HfWO5 (Pmma): the pressure is sought at which the volume per atom equals 12.38 Å³ within 0.03 Å³. Runs use PBEsol in GPAW. Runs are available only at 0, 2.5, 5 and 10 GPa.

Run 1 at 0 GPa yields 12.52 Å³.
Pressure lowers the volume per atom. With the value too high, the next run uses 5 GPa and gives 12.24 Å³.
A straight line through the last two runs reaches the target at about 2.5 GPa. The nearest available setting, 2.5 GPa, gives 12.37 Å³.
This meets the target of 12.38 Å³ within tolerance, so no further runs are needed.